# Finding the share of Co replaced by Pt at which Co (fcc) reaches a target volume per atom

For Co (fcc), the share of Co replaced by Pt giving a volume per atom of 11.040 Å³ within 0.200 Å³ is located with MEAM calculations in LAMMPS 22 Jul 2025. Calculations are available only at 0, 12.5, 50, 87.5 and 100 %.

Starting at 50 %, the result is 13.503 Å³. Too high, but with one run the direction is unknown. A second run at 87.5 % gives 14.710 Å³. The last step went the wrong way, so the next run is at 12.5 %, on the other side. It gives 12.091 Å³. Right direction, but not far enough. The next run, at 0 %, gives 11.058 Å³. The result matches the target of 11.040 Å³ within tolerance, and no further runs are needed.